The band gap of CdGa2Te4 (I-4) is to be brought to 0.32 eV, within 0.04 eV, by varying the pressure. Each run is a PBEsol calculation in the unnamed plane-wave code. Runs are possible only at the following settings: 0, 0.9, 2.1, 4.5 and 9 GPa.

The first run, at 0 GPa, gives 1.13 eV.

The value from the first run, taken at an end of the range, is too high. This leaves the settings on one side only, and 0.9 GPa comes next, giving 1.02 eV.

Drawing a straight line through the last two results puts the target near 6.63 GPa. The run at 4.5 GPa, the nearest setting, gives 0.66 eV.

By a straight line through the last two points, the target lies at about 7.90 GPa. 9 GPa is nearest and gives 0.34 eV.

This lies within the tolerance of the target, so no further run is needed. Total: four runs.